# Reaching a wanted density in AlCu2Au (Heusler): a scan of the pressure

The question here is which pressure brings the density of AlCu2Au (Heusler) to 10.499 g/cm³ within 0.030 g/cm³. It is answered with PBE calculations in SIESTA. At settings other than 0, 2.5, 5 and 7.5 GPa, no runs could be done.

At 0 GPa, the first calculation gives 10.274 g/cm³. Up to this point the value was too low. It is known that pressure raises the density, so the search moved to 5 GPa and obtained 10.666 g/cm³.

The last two runs give a linear estimate of about 2.9 GPa. The nearest setting to this is 2.5 GPa, where the result is 10.509 g/cm³. This meets the target within the tolerance, which ended the search.